# Crystals that contain niobium: selection by density of states near the Fermi level

The aim is to find, among 12 crystals that contain niobium, one with a density of states near the Fermi level of 0.662 states/eV per atom to within 0.030 states/eV per atom. Candidates are calculated one after another using PBE in CP2K 2026.2. The following table lists the volume per atom of each candidate, known from earlier calculations.

| candidate | structure | volume per atom (Å³) |
|---|---|---|
| Nb3W | R-3m | 17.44 |
| NbW | R-3m | 17.46 |
| ZrNbCN | P4/mmm | 11.70 |
| TiNbSiGe | Pmm2 | 16.14 |
| TaNbC2 | R3m | 14.03 |
| NbMo3Si3Ge | Pm | 15.66 |
| TiNbMo2 | P2/m | 16.52 |
| NbVC2 | P4/mmm | 10.34 |
| Nb3Pt | Pm-3n | 17.41 |
| HfNb3WC5 | R3m | 11.24 |
| Ta3NbCN3 | Cm | 13.30 |
| TiNbAl3NiRu4 | Amm2 | 14.20 |

Earlier results for crystals that contain niobium show that those with a larger volume per atom mostly have a higher density of states near the Fermi level, and this guides the choice. First in line is TiNbMo2. Its calculated density of states near the Fermi level is 1.185 states/eV per atom. Since the result exceeds the target, the next candidate is Ta3NbCN3, with a smaller volume per atom of 13.30 Å³. Its result is 0.326 states/eV per atom. The last two results, on a straight line, point to a volume per atom near 14.56 Å³. Among the candidates not yet calculated, TiNbAl3NiRu4 (14.20 Å³) lies nearest and gives 0.436 states/eV per atom. A linear estimate puts the target at a volume per atom of about 16.05 Å³. Of the remaining crystals, TiNbSiGe is nearest, at 16.14 Å³, and it yields 0.545 states/eV per atom. The search ended without a match. Based on the results gathered and the rule that guided the search, the wanted crystal was expected to have a volume per atom between 16.14 Å³ and 16.52 Å³, yet none of the untried candidates fell within that range. The closest result was that of TiNbSiGe, at 0.545 states/eV per atom.